The question is which of 12 crystals of four elements has a transverse speed of sound of 1.007 km/s, within 0.100 km/s. It is answered by calculating the transverse speed of sound of the candidates one by one, with PBEsol in the unnamed code.

For each candidate, the volume per atom has been calculated before. The values are as follows.

\begin{tabular}{lr}
\hline
candidate & volume per atom (Å³) \\
\hline
La2AlGaO6 (C2/m) & 11.2 \\
LaY2Cu3O6 (C2/m) & 15.9 \\
CsAg2BrCl2 (P2\_1/m) & 29.8 \\
TiAlWC (P-3m1) & 13.2 \\
MgCu2SiSe4 (I-42m) & 21.6 \\
Hf2TiNbN4 (I-4m2) & 10.7 \\
HfTiPb2O6 (P4/mmm) & 13.1 \\
Zr2NbC2N (P-3m1) & 11.8 \\
ZrTiMo2N4 (P3m1) & 10.2 \\
HfTa2NbN4 (Pmm2) & 10.9 \\
GaInAg2Se4 (I-4) & 25.8 \\
La2YCu3O6 (C2/m) & 16.8 \\
\hline
\end{tabular}

From earlier results it is known that, for crystals of four elements, the transverse speed of sound is mostly lower when the volume per atom is larger. This rule, which is limited to crystals of four elements, is followed here. A value of 5.057 km/s is obtained for Zr2NbC2N, the first candidate. The result lies above the target. For this reason CsAg2BrCl2 is taken next, as its volume per atom is larger (29.8 Å³). A value of 0.997 km/s is obtained. The target, 1.007 km/s, is met within the tolerance, so the search ends with this crystal after two runs.